**Screening of crystals that contain boron for a set band gap**

This search looks among 8 crystals that contain boron for a band gap of 5.168 eV, within 0.200 eV, calculating one candidate at a time with PBE in Elk 10.4.9. All calculations start from structures relaxed with rev-vdW-DF2. Known values of mean atomic mass for all candidates are as follows.

```
candidate    structure  mean atomic mass (u)
BN            wurtzite                 12.41
BN           rock salt                 12.41
B2PN             P-6m2                 16.65
BAs           P6_3/mmc                 42.87
BN             WC type                 12.41
BN                Fmm2                 12.41
BN            P6_3/mmc                 12.41
BN         zinc blende                 12.41
```

In earlier results for crystals that contain boron, crystals with a higher mean atomic mass mostly show a smaller band gap, and the candidates are chosen accordingly.

1. The first candidate is BAs, with a band gap of 0.000 eV.
2. Since the result is too low, B2PN is chosen for its lower mean atomic mass (16.65 u). It gives 0.000 eV.
3. Too low. Next comes BN (wurtzite), whose mean atomic mass is lower at 12.41 u, and it gives 5.205 eV.

Here the result falls within the tolerance, identifying this crystal as the one looked for.